Finding the biaxial strain in the (010) plane that sets the in-plane stress of ZnSe2C2 (Pc)

Goal: find the biaxial strain in the (010) plane that gives ZnSe2C2 (Pc) an in-plane stress of 2.025 GPa, to within 0.200 GPa. Each run is a PBEsol calculation in GPAW. Calculations exist for -2.4, -1.2, +1.2 and +2.4 % and for no other settings.

At −1.2 %, the first run gives −1.435 GPa. So far the result is too low. We know that more stretching needs more tensile stress. This points to +2.4 %, which gives 2.514 GPa. At −1.2 % and +2.4 % the value is on opposite sides of the target. A run at +1.2 % gives 1.343 GPa. We found no setting within the tolerance. The target of 2.025 GPa lies between the values for +1.2 % and +2.4 %. Of these, +2.4 % is closer, at 2.514 GPa. Interpolating between the two gives roughly +1.9 %.

The following table gives every run in sequence.

```
strain (%)  in-plane stress (GPa)
−1.2                       −1.435
2.4                         2.514
1.2                         1.343
```